This search looked among 13 crystals that contain lead for one with a band gap of 1.562 eV, within 0.090 eV. Candidates were calculated one after another using PBE+rVV10L in VASP.

Earlier calculations had already given the formation energy for every candidate, as shown in the following table.

| candidate | structure | formation energy (eV/atom) |
|---|---|---|
| SnPb3Se4 | Pm-3m | -0.54 |
| HfPbO3 | P4mm | -2.65 |
| Zr2SiPb | Pmn2_1 | -0.41 |
| Pb2TeSe | P3m1 | -0.31 |
| CdPbI4 | R-3m | -0.84 |
| Sr2TiPbO6 | P4mm | -2.45 |
| Ge4SnPb3 | P-43m | 0.23 |
| HgPbI4 | R-3m | -0.67 |
| TiRuPb2O6 | I4/m | -1.73 |
| HfPbO3 | cubic perovskite | -2.63 |
| Pb4As | I4/mmm | 0.03 |
| PbTiO3 | cubic perovskite | -2.40 |
| Pb6Te3SeS2 | P31m | -0.32 |

The choice of the next candidate was guided by earlier results for crystals that contain lead: in these, a higher formation energy was mostly found together with a smaller band gap.

The first candidate was Pb4As, with a band gap of 0.000 eV. The result was below the target, and the next candidate was chosen with a lower formation energy. This was TiRuPb2O6 (-1.73 eV/atom), which gave 0.000 eV. This was too low, so a crystal with a lower formation energy came next: HfPbO3 (cubic perovskite), with a formation energy of -2.63 eV/atom. It gave 2.398 eV. A straight line through the last two results put the target at a formation energy of about -2.32 eV/atom. Of the crystals left, PbTiO3 came nearest (-2.40 eV/atom), and it gave 1.597 eV. This was the crystal that had been looked for, and the search ended after four runs.